## Tuning the lattice parameter a of Si (C2/m) by share of Si replaced by Ga

At which share of Si replaced by Ga does the lattice parameter a of Si (C2/m) come to 14.04 Å, to within 0.02 Å? This question is addressed through PBEsol calculations carried out in GPAW 26.7.0. It should be noted that results can be obtained only at 0, 3.12, 6.25 and 12.5 %.

The initial run was made at 12.5 % and produced 14.28 Å. The first run used the setting at one end of the range, and its value came out too high. That leaves only the settings on one side, so 3.12 % is tried next. It gives 13.91 Å. A linear estimate from the last two results places the target at about 6.4 %. The run was made at 6.25 %, the closest setting available, and yielded 14.03 Å. The search is therefore complete, having required three runs in total.